Selecting one of the crystals of two elements by transverse speed of sound

Among 12 crystals of two elements, one is sought whose transverse speed of sound equals 1.38 km/s to within 0.10 km/s. Calculations with PBEsol in SIESTA 5.4.2 are made for a single candidate at a time.

The volume per atom of each candidate is known from earlier calculations and is listed below.

| candidate | volume per atom (Å³) |
|---|---|
| Mg2Sn (antifluorite) | 25.671 |
| SnSe (rock salt) | 26.952 |
| CoSi2 (fluorite) | 12.617 |
| AgPd3 (Cmmm) | 15.001 |
| YSb (rock salt) | 28.678 |
| Ge3C (P-4m2) | 17.207 |
| ZrS (rock salt) | 17.321 |
| TaP (rock salt) | 15.810 |
| VMn (CsCl type) | 11.467 |
| ZrSe (NiAs type) | 19.554 |
| InPb (R-3m) | 28.550 |
| NbMo (CsCl type) | 16.402 |

Earlier results for crystals of two elements show that those with a larger volume per atom mostly have a lower transverse speed of sound, and this guides the choice of candidates.

1. A first calculation, for CoSi2, returns 3.81 km/s.
2. This is too high, so a crystal with a larger volume per atom comes next: InPb, whose volume per atom is 28.550 Å³. It gives 0.77 km/s.
3. Drawing a straight line through the two latest results gives a volume per atom of about 25.353 Å³. Mg2Sn, with 25.671 Å³, is the nearest of those remaining and gives 2.91 km/s.
4. Linear estimate from the last two results: volume per atom about 27.729 Å³. Closest remaining candidate: SnSe, at 26.952 Å³. Result: 2.32 km/s.

The search ends without a match. Judging by the results so far and the rule used to guide the search, the sought crystal should have a volume per atom between 26.952 Å³ and 28.550 Å³, yet none of the untried candidates falls within that range. The closest result was that of InPb, at 0.77 km/s.